This section searches 13 crystals of two elements for an electronic permittivity of 8.014, within 0.200. Each candidate is calculated in turn with PBE+D3(BJ) in the unnamed code.

For each candidate, the band gap is already known from previous calculations. The table collects these values.

| candidate | structure | band gap (eV) |
|---|---|---|
| SnS2 | P6_3mc | 1.1 |
| AsF5 | I4/m | 3.9 |
| AsCl5 | P2_1/c | 1.4 |
| TiCl4 | C2/c | 2.4 |
| Al2O3 | R-3 | 5.9 |
| LuCl3 | C2/m | 4.8 |
| BAs | zinc blende | 1.2 |
| CaCl2 | R-3m | 5.2 |
| NbF5 | I4/m | 4.5 |
| SnCl4 | C2/c | 2.2 |
| CdCl2 | P-4m2 | 3.0 |
| GaS | P6_3mc | 1.5 |
| NbCl5 | P2_1/c | 2.1 |

The choice of candidates is guided by earlier results. For crystals of two elements, those with a larger band gap mostly have a lower electronic permittivity. The first run is for CaCl2. It gives 2.816. This is below the target. The next crystal is GaS, whose band gap of 1.5 eV is smaller. It gives 6.538. This result is too low. A crystal with a smaller band gap is therefore next. This is SnS2, with a band gap of 1.1 eV. It gives 7.939. This is within the tolerance. This crystal is the one sought.